Matching a desired formation energy across crystals of four elements

Among 10 crystals of four elements, we searched for one with a formation energy of −0.843 eV/atom, within 0.080 eV/atom, calculating one candidate at a time with Quantum ESPRESSO at the PBE level.

The previously known mean atomic masses of the candidates are collected in the following table.

```
candidate,mean atomic mass (u)
AlGaAsN (P-6m2),46.41
TaNbAsP (P3m1),94.94
Sr2FeOsO6 (Fm-3m),51.73
BaSrRu2O6 (P4/mmm),52.31
GaAg3Au3Sb (R3m),138.25
Ga6SbAs4P (R3),72.56
ZrTi3S6O2 (Amm2),38.27
Ag6BiSbSe6 (R3),103.70
InNiAgPd (P3m1),96.95
RbNaGeF6 (P3m1),32.79
```

Among crystals of four elements, a higher mean atomic mass has mostly gone with a higher formation energy in earlier results, and the choice of candidates is guided by this.

We began with Sr2FeOsO6, whose formation energy comes out as −1.910 eV/atom. Being too low, this led us to a candidate with a higher mean atomic mass, namely TaNbAsP (94.94 u), for which the calculation gives −0.797 eV/atom. This crystal is therefore the one that was looked for, and the search ends after two runs.